# Tuning the density of TlBr (CsCl type) by pressure

The aim is to find the pressure that brings the density of TlBr (CsCl type) to 8.38 g/cm³, to within 0.10 g/cm³. Calculations use PBEsol in the unnamed code. Only the settings -2, -1, 0, 0.9, 2.1, 4.5, 9, 22.5 and 30 GPa are available for runs.

Starting at 0 GPa, the calculation yields 7.87 g/cm³. So far the result is too low. Given that pressure raises the density, 4.5 GPa is the natural next step, and it gives 8.89 g/cm³.

Linearly, the last two runs point to about 2.25 GPa. Running at 2.1 GPa, the nearest available, yields 8.41 g/cm³. That is close enough to the target of 8.38 g/cm³, and the search stops here.